At which biaxial strain in the (0001) plane does Ag (hcp) reach a volume per atom of 16.69 Å³, within 0.01 Å³? I worked this out with PBEsol calculations in VASP 6.6.1. Only -0.5, 0, +0.5 and +1 % are available as settings for these runs.

The first run, at +1 %, gave 16.89 Å³. With the current value too high, and given that stretching a crystal usually gives it more volume, the sensible next step was +0.5 %. It produced 16.79 Å³. Going by a straight line through the last two points, about 0.00 % should hit the target. The nearest setting, 0 %, gave 16.70 Å³. With that, the target of 16.69 Å³ is met within the tolerance, and the search is done.